# Searching crystals that contain sulfur for one with a wanted maximum zone-centre phonon frequency without LO shift

Finding which of the 14 crystals that contain sulfur has a maximum zone-centre phonon frequency without LO shift of 350 cm⁻¹, within 10 cm⁻¹, meant calculating the candidates one after the other, which I did with PBE in the unnamed code. Each candidate's mean nearest-neighbour distance was already available from earlier calculations, and the table below lists them.

<table>
<tr><th>candidate</th><th>structure</th><th>mean nearest-neighbour distance (Å)</th></tr>
<tr><td>Ge2TeS</td><td>P4/mmm</td><td>2.883</td></tr>
<tr><td>Hg3TeS2</td><td>P3m1</td><td>2.630</td></tr>
<tr><td>RbK5S6</td><td>Amm2</td><td>2.685</td></tr>
<tr><td>AlAgSeS</td><td>R3m</td><td>2.339</td></tr>
<tr><td>MgAu2SiS4</td><td>Pmn2_1</td><td>2.244</td></tr>
<tr><td>Na4Zn2CS2</td><td>P4/mmm</td><td>2.560</td></tr>
<tr><td>SrLi2Ta2S7</td><td>I4/mmm</td><td>2.494</td></tr>
<tr><td>Be2CdHgS4</td><td>P3m1</td><td>2.222</td></tr>
<tr><td>Na4Ca2CS2</td><td>P4/mmm</td><td>2.624</td></tr>
<tr><td>GaSbTeS2</td><td>Imm2</td><td>2.464</td></tr>
<tr><td>AlGaCu2S4</td><td>I-4</td><td>2.298</td></tr>
<tr><td>BaSnSO2</td><td>P4/mmm</td><td>2.393</td></tr>
<tr><td>TaInS2</td><td>P6_3/mmc</td><td>2.588</td></tr>
<tr><td>HfSO5</td><td>Pnma</td><td>1.609</td></tr>
</table>

For crystals that contain sulfur, earlier results show the mean nearest-neighbour distance and maximum zone-centre phonon frequency without LO shift mostly move in opposite directions: where the mean nearest-neighbour distance is larger, the maximum zone-centre phonon frequency without LO shift is mostly lower. That guided the choice.

The search began with Ge2TeS, at 106 cm⁻¹. The value fell short, so I went on to TaInS2, whose mean nearest-neighbour distance of 2.588 Å is smaller. It came out at 383 cm⁻¹. On a straight line through the previous two points the target falls at a mean nearest-neighbour distance of about 2.623 Å. Taking the nearest candidate left, Na4Ca2CS2 (2.624 Å), gave 327 cm⁻¹. We have now finished three runs without finding a suitable crystal. Taken together, the search rule and the results suggest a mean nearest-neighbour distance somewhere between 2.588 Å and 2.624 Å, with 350 cm⁻¹ as the value we were after, but there is no candidate left to try in that range. For reference, the closest value came from Na4Ca2CS2, which gave 327 cm⁻¹.